Which of 11 films with (11-20) faces that contain phosphorus has an ionisation energy of 5.15 eV, within 0.02 eV? We calculate the ionisation energy for one candidate at a time, using PBE in VASP 6.6.1.

The band gap of each candidate has been calculated before. These results are collected below.

| candidate | crystal structure | film | band gap (eV) |
|---|---|---|---|
| In5As3P2(11-20) | R3m | 6.5 Å | 0.63 |
| AlGaPN(11-20) | R3m | 7.0 Å | 0.69 |
| GaP(11-20) | wurtzite | 11.6 Å | 1.51 |
| B2PN(11-20) | P3m1 | 7.2 Å | 1.03 |
| Al2Ga2AsP3(11-20) | R3m | 3.9 Å | 1.99 |
| GaInP2(11-20) | R3m | 6.1 Å | 0.63 |
| Al3GaPN3(11-20) | P3m1 | 5.0 Å | 1.14 |
| AlIn4As4P(11-20) | R3m | 8.6 Å | 1.03 |
| GaBPN(11-20) | R3m | 6.4 Å | 1.25 |
| In5AsP4(11-20) | R3m | 8.5 Å | 1.12 |
| Cd2Si2As3P(11-20) | – | 8 Å, P at the surface | 0.40 |

For films with (11-20) faces that contain phosphorus, earlier results suggest a pattern. Where the band gap is larger, the ionisation energy is mostly higher as well. We let this guide the search.

1. First in line is AlIn4As4P(11-20). The calculated ionisation energy is 5.07 eV.
2. Too low. To bring the value up, we move to a larger band gap. The next candidate is Al3GaPN3(11-20) with 1.14 eV, and it gives 5.14 eV.

This is within the tolerance of the target, so this crystal is the one we were looking for.